My target is a mean nearest-neighbour distance of 2.5509 Å for Zn5Te4Se (Imm2), with a tolerance of 0.0008 Å. I vary the biaxial strain in the (001) plane and calculate each setting with PBEsol in GPAW 26.7.0. I have set up calculations at 0, +0.75, +1.5 and +2.25 % only. Settings between these values are not possible.

At +2.25 % I get 2.5667 Å. The value so far was too high. Since stretching a crystal usually moves its atoms apart, I moved to +1.5 %, on the side this points to, and obtained 2.5615 Å. The linear estimate from the last two runs is about -0.03 %. At 0 %, the nearest setting I can use, the result is 2.5512 Å. That is close enough to the target of 2.5509 Å, and the search ends here.